Among 11 crystals of four elements, one with a minimum direct gap of 3.1 eV (tolerance 0.1 eV) is sought. Each candidate is calculated in turn with r2SCAN in VASP. The geometries come from an earlier relaxation with PBE.

The table gives the known mean atomic mass for every candidate.

| candidate | structure | mean atomic mass (u) |
|---|---|---|
| HfGe2SnO6 | P4/mmm | 53.85 |
| ScAlInN3 | P-3m1 | 38.13 |
| BaCu2SnSe4 | Ama2 | 87.38 |
| CsRbSn2I6 | P4/mmm | 121.72 |
| YTaPb2O6 | P4/mmm | 78.03 |
| Ba2LaNbO6 | C2/m | 60.25 |
| Li3Bi2PS6 | P-3m1 | 55.18 |
| Mg2HfSiO6 | R3 | 35.12 |
| AlGa3Sb2As2 | Pmm2 | 78.69 |
| CsKPdBr4 | Pmmm | 85.43 |
| Li2SbOF5 | P3_1 | 27.40 |

Among crystals of four elements, a higher mean atomic mass has mostly gone with a smaller minimum direct gap in earlier results, and the choice follows this. First: AlGa3Sb2As2, giving 0.3 eV. The result is too low. Li2SbOF5, with the lower mean atomic mass of 27.40 u, follows and gives 3.1 eV. This is the crystal sought. The search took two runs.